From a set of 9 crystals of space group Pm, a crystal with a band gap of 1.0 eV, within 0.1 eV, is to be found. For this, revPBE calculations in GPAW 26.7.0 are carried out on one candidate after another. All calculations used structures that had previously been relaxed with PBEsol. Values of mean atomic mass, already available for each candidate, are as follows.

```
candidate   mean atomic mass (u)
Zr3NiSi4                    55.6
Si4GeSnN8                   29.7
Ti3NiSi4                    39.3
CaY2Te3Se                   97.1
Hf3NiSi4                    88.3
SiGe4SnN8                   39.2
GeSn5N8                     55.6
TiCoNi2Ge4                  64.3
NbVSb2O10                   39.1
```

Earlier results show a trend for crystals of space group Pm: those with a higher mean atomic mass mostly have a smaller band gap. Candidates are chosen with this in mind.

The first candidate is Ti3NiSi4, with a calculated band gap of 0.0 eV. The result lies below the target. Moving to a lower mean atomic mass, the next candidate is Si4GeSnN8 (29.7 u), which gives 2.8 eV. Joining the last two results by a straight line places the target near a mean atomic mass of 35.9 u. Among the candidates left, NbVSb2O10 (39.1 u) is the closest, and its calculation yields 1.0 eV. With this result inside the tolerance, the search identifies this crystal as the one sought.